Task: pick out, from 11 crystals of four elements, one with a band gap of 0.880 eV (within 0.100 eV). The band gap comes from optB88-vdW runs in SIESTA, one crystal per run. Structural relaxation was done first, with PBE, not with the method used for the values here. We start from the mean atomic mass, which is known for all candidates:

| candidate | structure | mean atomic mass (u) |
|---|---|---|
| YNbBe2Ge2 | P-3m1 | 57.5 |
| BiPSe2O2 | Cmmm | 71.6 |
| CaCoAgAs2 | I-4m2 | 71.3 |
| SiGeSn2O8 | P2/m | 38.8 |
| CoNi2WSi8 | P4mm | 48.7 |
| AlGaBN3 | P3m1 | 24.9 |
| SrHfAl2O6 | P4/mmm | 41.6 |
| ZrSiN2O | Cc | 32.7 |
| ScGa2InN4 | R3m | 44.4 |
| Sr2ZrRuO6 | I4/m | 46.4 |
| Sc2AlGaO6 | Cm | 28.3 |

We use a rule from earlier results for crystals of four elements. A higher mean atomic mass usually comes with a smaller band gap. This guides the choice. First up is ZrSiN2O, with a result of 3.236 eV. Too high. The next candidate should have a higher mean atomic mass. We take YNbBe2Ge2 (57.5 u), which gives 0.000 eV. Drawing a straight line through the last two results suggests a mean atomic mass of about 50.8 u. Next is CoNi2WSi8, which comes nearest with 48.7 u. It returns 0.000 eV. That is too low. So we pick a crystal with a lower mean atomic mass: SiGeSn2O8, whose mean atomic mass is 38.8 u. It gives 0.930 eV. That matches 0.880 eV. The search ends after four runs.